We have 11 crystals that contain hafnium and want the one whose mean nearest-neighbour distance is 2.1162 Å, within 0.0200 Å. Each candidate gets its own PBEsol calculation in ABINIT 10.8.3, one after another. We already know the mean atomic mass of all the candidates:

```
candidate      structure  mean atomic mass (u)
ZrHf2TiO8           Pmmm                 52.01
ZrHf2Si4SnO16      P-4m2                 38.97
HfMoN2             P-6m2                 75.61
HfO2                C2/m                 70.16
HfTiPb2O6           I4/m                 73.68
HfSnO4            I4_1md                 60.20
HfB            rock salt                 94.65
HfTaNb2C4         P4/mmm                 74.16
ZrHf2N2              R3m                 95.24
HfSi2O6               C2                 36.74
Li8HfO6              R-3                 22.00
```

What guides the choice is a trend in earlier results for crystals that contain hafnium: where the mean atomic mass is higher, the mean nearest-neighbour distance is mostly larger too.

Our first pick is ZrHf2Si4SnO16. It comes out at 1.7086 Å.

The value is too low. The next choice is therefore HfMoN2, which has a higher mean atomic mass of 75.61 u, and its result is 2.1809 Å.

Following a straight line through the last two results lands at a mean atomic mass near 70.59 u. HfO2, at 70.16 u, is the nearest remaining match, and it gives 1.9809 Å.

Drawing a straight line through the last two points, the target should sit near a mean atomic mass of 73.85 u. The closest remaining candidate is HfTiPb2O6, at 73.68 u, which gives 2.1088 Å.

So this is the crystal we were looking for.